This search seeks the share of As replaced by P at which the band gap of Ca3AsN (Pnma) equals 1.088 eV within 0.020 eV, computed with PBE in CP2K. The accessible settings are restricted to 0, 25, 50, 75 and 100 %.

The first run, at 0 %, gives 0.882 eV. The opening run at an extreme setting came out too low, which leaves settings on one side only. At 25 %, the value is 0.981 eV. The last two results, joined by a straight line, meet the target near 52 %. At 50 %, the closest available setting, the value is 1.092 eV. This is within tolerance, and the search ends.